Searching crystals of space group R3 that contain oxygen for a chosen lattice parameter a

Candidate by candidate, LDA calculations in CP2K 2026.2 test 12 crystals of space group R3 that contain oxygen for a lattice parameter a within 0.0200 Å of 5.0475 Å.

The mean atomic mass of every candidate is already known, as the table below lists.

```json
[
  {"candidate": "Mg2TiGeO6", "mean atomic mass (u)": 26.5},
  {"candidate": "Al3BiO6", "mean atomic mass (u)": 38.6},
  {"candidate": "Ag2BiSbO6", "mean atomic mass (u)": 64.2},
  {"candidate": "MgCdGe2O6", "mean atomic mass (u)": 37.8},
  {"candidate": "CaMgSn2O6", "mean atomic mass (u)": 39.8},
  {"candidate": "Sc2SnPbO6", "mean atomic mass (u)": 51.2},
  {"candidate": "Mg2TiSnO6", "mean atomic mass (u)": 31.1},
  {"candidate": "ScFeBi2O6", "mean atomic mass (u)": 61.5},
  {"candidate": "LaYScAlO6", "mean atomic mass (u)": 39.6},
  {"candidate": "TiZnCdSnO6", "mean atomic mass (u)": 44.0},
  {"candidate": "Al3InO6", "mean atomic mass (u)": 29.2},
  {"candidate": "ZrMn2PbO6", "mean atomic mass (u)": 50.4}
]
```

The search draws on a trend in earlier results for crystals of space group R3 that contain oxygen. Those with a higher mean atomic mass mostly show a larger lattice parameter a.

First up is ScFeBi2O6, yielding 5.6088 Å.

Since the value lies above the target, we choose MgCdGe2O6 for its lower mean atomic mass, 37.8 u. Its result is 5.0144 Å.

Since the value lies below the target, we choose CaMgSn2O6 for its higher mean atomic mass, 39.8 u. Its result is 5.3656 Å.

That is too high, so we pick a crystal with a lower mean atomic mass: Al3BiO6, with 38.6 u. It gives 5.0541 Å.

The result meets the target of 5.0475 Å, so this crystal is the answer.